Formation energy among crystals of space group Ama2 that contain oxygen

Among 16 crystals of space group Ama2 that contain oxygen, the one sought has a formation energy of -1.84 eV/atom, allowing 0.04 eV/atom. Its formation energy is obtained candidate by candidate with PBE+U in VASP. Each candidate's mean atomic mass, known beforehand, is given in the following table.

```
candidate    mean atomic mass (u)
VAuO2                        70.0
K2Co2Ge2O7                   34.9
InNi2Sb3O8                   51.8
VCoO2F2                      30.0
V2AgAuO4                     58.8
Li2Co2Ge2O7                  29.9
Na2Fe2Ge2O7                  31.9
Na2Ni2Ge2O7                  32.4
Na2Co2Ge2O7                  32.4
CrNi2BiO6                    47.4
CaFe2Sb3O8                   46.1
VMnO2F2                      29.3
Co2PbSb3O8                   58.5
Ni2Ag2Si2O7                  38.6
V3NiO4F4                     29.3
V3FeO4F4                     29.1
```

Within crystals of space group Ama2 that contain oxygen, earlier results link a higher mean atomic mass to a higher formation energy in most cases, which guides the choice of candidates.

The search opens with Li2Co2Ge2O7, whose formation energy comes out as -1.93 eV/atom. Since the result falls short of the target, Na2Ni2Ge2O7 follows, its mean atomic mass being higher at 32.4 u. The result is -1.83 eV/atom. This is the crystal the search was looking for, found after two runs.